Which of 14 crystals of space group P4_2/mnm has a mean nearest-neighbour distance of 2.46 Å, within 0.02 Å? The candidates are calculated one by one with MACE-MPA-0 in MACE.

The mean atomic mass of each candidate is already known and is listed below.

| candidate | mean atomic mass (u) |
|---|---|
| GeO2 | 35 |
| CuF2 | 34 |
| Ta2CoO6 | 57 |
| Cr2TeO6 | 36 |
| SiO2 | 20 |
| MgCu4P2 | 49 |
| SnO2 | 50 |
| NbNi4P2 | 56 |
| Ga3Ir | 100 |
| MgTa2O6 | 54 |
| Ta2Al | 130 |
| Rb3PtO2 | 81 |
| Ga3Os | 100 |
| MgAs2O6 | 30 |

Within crystals of space group P4_2/mnm, earlier results show a larger mean nearest-neighbour distance mostly accompanying a higher mean atomic mass, which guides the selection.

For SnO2, the first candidate, the calculated mean nearest-neighbour distance is 2.09 Å.

This is too low, so a crystal with a higher mean atomic mass is taken next: Ga3Os, whose mean atomic mass is 100 u. It gives 2.47 Å.

This identifies the crystal sought, after two runs.